### Selection of a crystal by formation energy from crystals that contain zirconium

Which of 13 crystals that contain zirconium has a formation energy of -0.50 eV/atom, within 0.10 eV/atom? We calculated the formation energy with PBE in GPAW, one candidate at a time. Values of the mean nearest-neighbour distance from earlier calculations are collected for all candidates in the following table.

```
candidate,structure,mean nearest-neighbour distance (Å)
ZrRu3Si2Ge2,Pm,2.49
Zr2NiPtSn2,R3m,2.68
ZrHfSiGeO8,I-4m2,1.78
CeZr3O8,Pm-3m,2.24
Ca2ZrPbO6,P4/mmm,2.24
Na3ZrF8,Cmcm,2.09
Zr2TiSiO8,I-4,1.83
Zr2GeSn,P3m1,2.84
ZrSi2Ge4Pb,Pm,2.57
ZrWC,P3m1,2.20
Zr3Si3N8,Imm2,1.82
ZrBeSi,P6_3/mmc,2.38
CaZrSO2,P4/mmm,2.33
```

The choice of candidates was guided by earlier results for crystals that contain zirconium, in which a larger mean nearest-neighbour distance mostly goes with a higher formation energy.

For Ca2ZrPbO6, the first candidate, the calculation yields -2.30 eV/atom. To raise the result, we selected a crystal with a larger mean nearest-neighbour distance: Zr2NiPtSn2, at 2.68 Å. Its calculation yields -0.85 eV/atom. Fitting a straight line to the last two points, the target corresponds to a mean nearest-neighbour distance near 2.79 Å. Zr2GeSn, at 2.84 Å, is the nearest candidate left and yields -0.03 eV/atom. The search concluded without a match. On the basis of the results obtained and the rule that guided the selection, the desired crystal should have a mean nearest-neighbour distance between 2.68 Å and 2.84 Å, but none of the untried candidates falls within this interval. The closest result was that of Zr2NiPtSn2, at -0.85 eV/atom.